**Screening of crystals that contain chlorine for a target electronic permittivity**

This record covers a search among 9 crystals that contain chlorine for an electronic permittivity of 2.9 within 0.1. The electronic permittivity of each candidate was calculated individually, using PBE in VASP 6.6.1.

The band gap of each candidate was already known from earlier calculations and is listed below.

| candidate | structure | band gap (eV) |
|---|---|---|
| RbKSr2Cl6 | Cmmm | 4.806 |
| Cs2Ca2Br5Cl | I4/mmm | 4.420 |
| Ca6BiPCl6 | P4/mmm | 1.696 |
| CaHClO | P6_3mc | 5.277 |
| ScClO | P4/nmm | 4.062 |
| ZnSiCl6 | R-3 | 2.214 |
| CaHCl | P6_3/mmc | 3.734 |
| CdHClO | P6_3mc | 2.471 |
| Cs2BrCl | R-3m | 4.425 |

Earlier results for crystals that contain chlorine showed that those with a larger band gap mostly had a lower electronic permittivity. This trend was used to choose the next candidate. A first calculation for Cs2BrCl returned 2.4. The value was below the target. CaHCl followed, with a smaller band gap of 3.734 eV, and yielded 3.7. A straight line through the last two results put the target at a band gap of about 4.159 eV. Of the remaining candidates, ScClO came nearest (4.062 eV) and gave 3.9. The rule of thumb failed for ScClO, whose result moved further from the target. The band gap was clearly not the only influence, and the search proceeded. With the result too high, the search moved to a larger band gap: Cs2Ca2Br5Cl (4.420 eV), which gave 2.9. The requirement was met, and no further crystals were examined.